For ZnSiN2 (R-3m), the biaxial strain in the (0001) plane is sought at which its volume per atom comes to 8.9 Å³, within 0.1 Å³, by means of SevenNet-l3i5 calculations performed with SevenNet 0.13.0. Calculations are available only at -3, -2, -1 and 0 %, so the answer can be given only in terms of these settings.

A first calculation at −1 % gives a value of 8.7 Å³.

The value obtained so far is too low, and since stretching a crystal usually gives it more volume, the next run was placed at 0 %, which gave 8.9 Å³.

The result is thus within the tolerance, which concludes the search after two runs.